The aim was to find the share of Te replaced by S at which the formation energy of Sc2GeTe4 (I-4m2) reached -1.5463 eV/atom, within 0.0300 eV/atom. This was determined by calculations with LDA in GPAW 26.7.0. Runs were possible only at the following settings: 0, 25, 50, 75 and 100 %.

A first calculation was carried out at 75 % and gave -1.2611 eV/atom. The value was above the target. To establish the direction of change, a second run was made at 25 %, and it gave -0.9434 eV/atom. Since the previous step moved away from the target, the setting was changed to 100 %, on the opposite side. The result was -1.5308 eV/atom. This value satisfied the tolerance set for the target, and the search finished after three runs in total.